# Tuning the volume per atom of MgGeN2 (P3m1) by biaxial strain in the (0001) plane

At what biaxial strain in the (0001) plane is the volume per atom of MgGeN2 (P3m1) equal to 12.424 Å³, within 0.020 Å³? We answer with AM05 runs in SIESTA. The available settings are limited to -0.75, 0, +0.75 and +1.5 %.

The first run, at 0 %, gives 12.272 Å³.

The value is too low. We know that stretching a crystal usually gives it more volume, so +0.75 % is the setting to try, and it yields 12.414 Å³. Close enough to 12.424 Å³, within the tolerance. Done.